Choice of the biaxial strain in the (001) plane for a prescribed density of ZrHf2TiO8 (C2/m)

The target is a density of 7.484 g/cm³ ± 0.007 g/cm³ for ZrHf2TiO8 (C2/m). The biaxial strain in the (001) plane is varied and each setting is evaluated with PET-OMAD-S+D3(BJ) in UPET 0.3.1. Calculations are available only at the following settings: -2.25, -1.5, -0.75 and 0 %.

At 0 %, the initial calculation yields 7.348 g/cm³. The current value is too low. Since stretching a crystal usually lowers its density, the next run uses -1.5 % and gives 7.439 g/cm³. From a straight line through the last two runs, the target lies at about -2.24 %. The run at -2.25 %, the closest available setting, gives 7.487 g/cm³. This lies within the tolerance, and the search ends.